Here the task was to find, among 11 crystals that contain scandium, a crystal with an effective hole mass of 2.192 mₑ (tolerance 0.070 mₑ). We worked through them one by one with LDA calculations in VASP 6.6.1. The table below gave the band gap for every candidate, taken from earlier calculations.

| candidate | structure | band gap (eV) |
|---|---|---|
| ScAl2InAs4 | P3m1 | 0.5 |
| Y2ScGaN4 | Pm | 1.6 |
| Sc2AlIn2N5 | R3m | 0.9 |
| ScInN2 | P4/mmm | 0.6 |
| YScN2 | P3m1 | 1.1 |
| ScSb3Te5Se | Pm | 0.3 |
| Sc2CdS4 | I-4 | 2.2 |
| Lu2ScGaS6 | P-6m2 | 0.6 |
| ScAl2GaN4 | P3m1 | 2.8 |
| La3ScO6 | Cm | 3.5 |
| ScAl2BiO6 | I-42m | 2.7 |

Earlier results for crystals that contain scandium showed that those with a larger band gap mostly had a larger effective hole mass. We used that to guide the choice.

We picked Sc2AlIn2N5 to start with, and it came out at 0.568 mₑ.

To bring the value up, the next pick had a larger band gap. It was ScAl2GaN4, whose band gap was 2.8 eV, and the result was 0.910 mₑ.

That was too low, so the next crystal had a larger band gap. It was La3ScO6, with 3.5 eV, and it gave 2.141 mₑ.

This was the crystal we wanted, so we stopped there.